## Strain along [001] under uniaxial stress as a control on the minimum direct gap of SnPbO3 (Amm2)

For SnPbO3 (Amm2), the question is which strain along [001] under uniaxial stress yields a minimum direct gap of 1.604 eV within 0.020 eV. Calculations with PBE, carried out in CP2K 2026.2, provide the answer. No settings other than -3, -2, -1 and 0 % were considered in the runs.

Starting at 0 %, the result is 1.373 eV. Starting from an end setting, the search obtained a value below the target, so only settings on the opposite side remain under consideration. Of these, -2 % is taken next and gives 1.554 eV.

The last two runs, joined by a straight line, point to roughly -2.6 %. At -3 %, the closest setting available, the value is 1.638 eV. The settings -3 % and -2 % are neighbours in the available range, and the target of 1.604 eV lies between their results, yet neither result falls within the tolerance. The closest is -3 %, with 1.638 eV. A straight line between the two results would reach the target at about -2.6 %.